At which strain along [010] under uniaxial stress does the mean nearest-neighbour distance of MgZn2O3 (Cmc2_1) reach 1.9976 Å, within 0.0004 Å? Calculations with PBE in VASP answer this. Runs could be performed at -1.6, -0.8, 0, +0.8 and +1.6 % and at no other settings.

At −1.6 %, the first run yields 1.9895 Å. The value so far was too low. Since stretching a crystal usually moves its atoms apart, the next run moved to 0 %, which gave 1.9934 Å. On a straight line through the two latest results, the target falls at about +1.72 %, and the run at +1.6 %, the nearest available setting, gives 1.9977 Å. The result falls within the tolerance, which concluded the search.